Which of 10 point defects in crystals that contain nitrogen reaches a substitution energy of 4.33 eV, within 0.30 eV? To answer this, the substitution energy is computed with PBEsol in the unnamed plane-wave code for one candidate at a time. For each candidate, the change in volume per atom is known from previous calculations. The values are as follows.

| candidate | crystal structure | defect | change in volume (%) |
|---|---|---|---|
| VFe2N3 | P3m1 | Mn-doped, cell of 24 atoms | -1.04 |
| AlGa2In3N6 | Cm | Si-doped, cell of 36 atoms | -0.60 |
| WN | WC type | Cl-doped, cell of 36 atoms | 2.52 |
| CuPN2 | I-42d | Se-doped, cell of 40 atoms | 4.60 |
| Mg3BN3 | P6_3/mmc | As-doped, cell of 56 atoms | 3.85 |
| Al3GaIn2N6 | Cm | O-doped, cell of 36 atoms | 0.72 |
| Hf4InN3 | P6_3/mmc | P-doped, cell of 48 atoms | 1.91 |
| TaNO | C2/m | Pb-doped, cell of 48 atoms | 1.62 |
| Ca2NCl | R-3m | Si-doped, cell of 28 atoms | 5.72 |
| Nb2AlN3 | C2/m | O-doped, cell of 36 atoms | 0.04 |

The choice is guided by earlier results for point defects in crystals that contain nitrogen, where the substitution energy is mostly higher when the change in volume per atom is larger.

For O-doped Nb2AlN3, the first crystal calculated, the substitution energy is -1.75 eV.

Since the result lies below the target, a crystal with a larger change in volume per atom is taken next: Se-doped CuPN2, at 4.60 %, which gives 4.09 eV.

With this value the crystal meets the requirement, and no further candidates need to be calculated.